Locating the pressure at which TiMoSiC (R3m) reached the desired volume per atom

Calculations with PBEsol in GPAW were made to find at which pressure the volume per atom of TiMoSiC (R3m) would come to 12.40 Å³, with a tolerance of 0.02 Å³. Calculations could be performed at 0, 1.5, 3 and 6 GPa, and at these settings alone.

At 0 GPa, the first calculation yielded 12.77 Å³.

The current result was too high. As pressure lowers the volume per atom, the setting was moved to 1.5 GPa, where the value came out at 12.67 Å³.

The last two runs, joined by a straight line, pointed to about 5.6 GPa. The next run was therefore made at 6 GPa, the nearest setting available, and gave 12.40 Å³.

This lay within the tolerance of the target, and the search ended there after three runs.